The task is to find, among 10 crystals that contain lithium, one with a band gap of 1.074 eV, within 0.060 eV. Candidates are calculated one by one with rSCAN in VASP. Before these calculations, the structures had been relaxed with r2SCAN. The table lists the mean atomic mass of each candidate, which is already known:

| candidate | mean atomic mass (u) |
|---|---|
| LiCu7O4 (C2/m) | 43 |
| Li7NbAs4 (C2/c) | 37 |
| Li7VAs4 (C2/c) | 33 |
| LiIn3 (P6_3/mmc) | 88 |
| LiCu3 (I4/mmm) | 49 |
| Li7Mn4IrO12 (C2) | 27 |
| Li6VCl8 (Fm-3m) | 25 |
| LiLa2Rh2 (P4/mbm) | 98 |
| Li2GeSe3 (Imm2) | 54 |
| LiLaBi2 (P4/nmm) | 141 |

Earlier results for crystals that contain lithium show that a higher mean atomic mass mostly goes with a smaller band gap. This guides the choice among these candidates.

We start with LiLa2Rh2, which gives 0.000 eV. This is too low. The next candidate should have a lower mean atomic mass. LiCu3, at 49 u, gives 0.000 eV. Since the result is too low, the next choice is Li6VCl8, with a lower mean atomic mass of 25 u. The calculation gives 2.520 eV. A linear estimate from the last two results points to a mean atomic mass of about 39 u. The closest candidate left is Li7NbAs4, with 37 u. Its result is 1.616 eV. A straight line through the two latest results hits the target at a mean atomic mass of roughly 44 u. The best match left is LiCu7O4 with 43 u. Its value is 1.093 eV. This crystal is the one we were looking for. The search ends after five runs.